Task: find the biaxial strain in its plane at which Sc2Ge2Se5 (single layer) has an ionisation energy of 5.79 eV (tolerance 0.02 eV). Method: r2SCAN+rVV10, in VASP 6.6.1. The crystal structures were relaxed beforehand with LDA. Runs can be made only at -1, 0, +1 and +2 %.

First run, at +1 %: 5.89 eV. The value is too high. One run does not give the direction, so a second run follows at 0 %: 5.78 eV.

This is close enough to the target, and the search ends here after two runs. Interpolating between the runs gives about +0.09 % for exactly 5.79 eV.